Which of 9 crystals that contain cadmium has an elastic constant C44 of 22.73 GPa, within 0.20 GPa? Candidates are calculated one at a time with bond-order in LAMMPS 22 Jul 2025. Each candidate's volume per atom, as obtained in earlier calculations, is given here.

```
candidate,structure,volume per atom (Å³)
ZnCdTe2,P3m1,30.706
ZnCd4Te5,R3m,32.669
Cd2TeSe,P3m1,30.671
CdTe,wurtzite,34.087
Zn4CdTe5,R3m,28.580
CdSe,zinc blende,27.596
Cd5Te4Se,R3m,32.661
CdTe,zinc blende,34.089
Cd2TeSe,R3m,30.657
```

Among crystals that contain cadmium, earlier results show that a larger volume per atom mostly goes with a lower elastic constant C44. This guides the choice of candidates.

1. First, Cd2TeSe (P3m1) is calculated. Its elastic constant C44 is 18.58 GPa.
2. To raise the result, CdSe is tried, with a smaller volume per atom of 27.596 Å³. It gives 22.82 GPa.

This is the crystal being looked for. The search ends after two runs.